The aim was to find, among 8 crystals that contain cobalt, a crystal whose band gap is 4.565 eV to within 0.100 eV. Each candidate was calculated separately using HSE06 in Quantum ESPRESSO. Before these calculations, the structures were relaxed with a different method, r2SCAN.

For guidance, the table gives the known mean atomic mass of every candidate.

| candidate | mean atomic mass (u) |
|---|---|
| CaCo2O4 (spinel) | 31.7 |
| CaCo2O4 (Pnma) | 31.7 |
| NaLaCo4O8 (F-43m) | 37.5 |
| VCoSi (half-Heusler) | 46.0 |
| Mg2ZnCoF8 (P-1) | 27.1 |
| CaCo2S4 (spinel) | 40.9 |
| NaYCo4O8 (F-43m) | 34.0 |
| Mg3CoF8 (C2/m) | 23.7 |

For crystals that contain cobalt, previous results indicate that the mean atomic mass and the band gap tend to move in opposite directions: where the mean atomic mass is higher, the band gap is mostly smaller. This informs the order of candidates.

For the first candidate, VCoSi, the band gap comes out as 1.418 eV. The value is too low. Moving to a lower mean atomic mass, the next candidate was Mg3CoF8, with 23.7 u, and it gave 4.521 eV. With this result, the crystal sought has been found, after two runs.